### Finding the pressure that gives In6SbAs2P3 (P-4m2) a chosen lattice parameter a

The goal is the pressure at which In6SbAs2P3 (P-4m2) has a lattice parameter a of 4.1851 Å, to within 0.0080 Å. Each run uses PET-OMAD-S in UPET. The available settings are 0, 2, 4, 6 and 8 GPa. No others can be computed.

A first calculation at 8 GPa gives 4.1171 Å. Current value: too low. Because pressure usually shortens the lattice parameters, we move to 4 GPa. Result: 4.1838 Å. That is within the tolerance, so no further run is needed. Total: two runs.